### Search over share of Mo replaced by Fe for a target lattice parameter c of TaMo (Cmmm)

We look for the share of Mo replaced by Fe that brings the lattice parameter c of TaMo (Cmmm) to 4.444 Å, to within 0.004 Å, with PET-OMat-S calculations run in UPET. Only 0, 6.25, 12.5 and 25 % are available as settings for the runs.

The first run, at 6.25 %, gives 4.456 Å. The value is too high, and with only one run the direction is open, so a second run is made at 12.5 %. Result: 4.435 Å. The target 4.444 Å is bracketed by the neighbouring settings 6.25 % and 12.5 %, but neither result is close enough, so the search stops without a hit. 12.5 % is closest at 4.435 Å. Interpolating linearly yields about 9.8 %.